# Crystals of space group C2/m screened by volume per atom

Target: a volume per atom of 11.458 Å³ within 0.600 Å³. Candidates: 10 crystals of space group C2/m. Calculations: PBEsol, VASP 6.6.1, one at a time. Already available for all candidates is the mean atomic mass:

\begin{tabular}{lr}
\hline
candidate & mean atomic mass (u) \\
\hline
ZrPtSn2Se8 & 96.3 \\
Co2CuBiO4 & 56.8 \\
ScAlBi2O6 & 58.6 \\
InSbOF5 & 43.4 \\
ZrSi2GeO8 & 29.0 \\
YAl6GaN8 & 27.0 \\
InAg7Se4 & 98.8 \\
Sc2InN3 & 41.1 \\
As4Te3 & 97.5 \\
Ta2Nb2CN3 & 75.2 \\
\hline
\end{tabular}

In earlier results for crystals of space group C2/m, the volume per atom is mostly larger where the mean atomic mass is higher. This is used to select among the candidates.

The first candidate is As4Te3. Its volume per atom: 24.953 Å³.

Too high, so a crystal with a lower mean atomic mass is next: Sc2InN3, with mean atomic mass 41.1 u. It gives 11.672 Å³.

This meets the target of 11.458 Å³, so the search ends with this crystal.